Using HSE06@PBE in GPAW, we determined the biaxial strain in the (001) plane required for the minimum direct gap of LuYSi2O7 (C2) to equal 6.609 eV within 0.020 eV. All calculations were carried out on structures relaxed beforehand with PBE. Runs are available at -1.6, -0.8, 0, +0.8 and +1.6 % and at no other settings.

We began at 0 %, which yielded 6.523 eV.

With the value too low and only one run available, the direction was uncertain, so a second calculation was carried out at +0.8 %. It gave 6.439 eV.

A straight line through the last two points reaches the target at about -0.82 %. The nearest available setting is -0.8 %, which gave 6.600 eV.

The result is within the tolerance, and no further runs were needed. In total the search took three runs.